We look for the pressure that brings the lattice parameter a of BaTi2PbO6 (Fm-3m) to 7.77 Å, allowing a deviation of 0.01 Å. Each run uses PET-MAD-S 1.6 in UPET. The available settings are 0, 4, 8, 12 and 16 GPa, and no other values can be run.

The search begins with a run at 0 GPa, which gives 7.92 Å. The value so far is too high. Since pressure usually shortens the lattice parameters, the next setting to try is 8 GPa, which gives 7.81 Å.

A linear estimate based on the last two runs gives about 10.9 GPa. Running at the nearest setting, 12 GPa, yields 7.77 Å. Since this value lies within the tolerance, no further run is needed.